**Finding the right biaxial strain in the (100) plane for a chosen maximum atomic spin moment in FeCoB2 (Amm2)**

The question here is which biaxial strain in the (100) plane brings the maximum atomic spin moment of FeCoB2 (Amm2) to 1.03 μB, within 0.01 μB. We answer it with optB86b-vdW calculations in VASP 6.6.1. These calculations start from structures that had already been relaxed with another method, PBEsol. The choice is limited to the settings that can actually be calculated, namely 0, +1, +2 and +3 %.

At 0 %, the first calculation comes out at 0.81 μB. The opening run sat at one end of the range of settings, and its value was too low. With only one direction left to explore, we move to +1 %, which produces 0.91 μB. A straight line through the last two runs reaches the target at about +2.2 %. The nearest available setting is +2 %, which gives 0.97 μB. A linear estimate from the last two runs points to about +3.0 %. The nearest setting we can use is +3 %, and it gives 1.03 μB. This is close enough to the target of 1.03 μB, and the search stops.